## Finding the right pressure for a chosen minimum direct gap in Ba2ZrTiO6 (P4/mmm)

The task is to find the pressure at which Ba2ZrTiO6 (P4/mmm) has a minimum direct gap of 2.835 eV, within 0.008 eV, using r2SCAN+SOC calculations in the unnamed code. Not every setting is open to calculation. Runs can be carried out at 0, 4, 8, 12 and 16 GPa only.

The first run, at 0 GPa, gives 2.766 eV. A shortfall at the very edge of the range tells us where not to look. The search therefore continues on the one remaining side with 4 GPa, which returns 2.832 eV. Close enough: the search is complete.